This section reports on a search for the strain along [010] under uniaxial stress at which Cu2Au3Pd2Si3 (P2/m) attains a uniaxial stress of 0.83 GPa, with a tolerance of 0.10 GPa. All runs use MACE-MPA-0 in MACE. The runs are restricted to -1.6, -0.8, +0.8 and +1.6 %, and no other settings are available.

The initial run was made at +0.8 % and produced 0.47 GPa.

Because more stretching needs more tensile stress, a value that is too low indicates which side of the range to pursue. The run at +1.6 % was chosen on that basis and yields 0.84 GPa.

The result is within the tolerance, so no further runs are required.